At what biaxial strain in its plane does the band gap of Bi3SbTe6 (single layer) come to 0.678 eV, within 0.020 eV? The runs below, done with PBEsol in VASP, answer this. Keep in mind that we can run it at -3, -1.5, 0, +1.5 and +3 %, and at no other setting.

The first run was at 0 %, with a result of 0.826 eV. This is above the target, but a single run doesn't show which way to move. A second run at +1.5 % gave 0.686 eV. This result is close enough to 0.678 eV, so no further runs are needed. The search took two runs in total.